# Finding the share of S replaced by Se that gives Li3PS4 (I-42m) a set density

Find, with PBE+D4 in CP2K 2026.2, the share of S replaced by Se that gives Li3PS4 (I-42m) a density of 1.96 g/cm³ within 0.07 g/cm³. Runs are possible only at 0, 25, 50, 75 and 100 %.

The run at 25 % comes out at 2.38 g/cm³.

Too high, but which way to go is not yet known. At 0 %: 1.97 g/cm³.

This lies within the tolerance. Done after two runs.